# The biaxial strain in the (0001) plane at which LaYO3 (P3m1) reaches the wanted minimum direct gap

The question was at which biaxial strain in the (0001) plane the minimum direct gap of LaYO3 (P3m1) reaches 7.00 eV, to within 0.01 eV. I've tried to answer it with PBE0@PBE calculations in GPAW 26.7.0. These calculations start from structures relaxed earlier with PBEsol. Bear in mind that the only settings available for runs are 0, +1, +2 and +3 %.

The first run, at 0 %, gave 7.07 eV. The first run used a setting at one end of the range, and its result was too high. That leaves only the settings on one side, so I tried +2 % next, which gave 6.90 eV. Drawing a straight line through the last two results gives about +0.8 % for the target. The closest setting I could use was +1 %, and there the result was 7.00 eV. That falls within the tolerance, so no further runs were needed.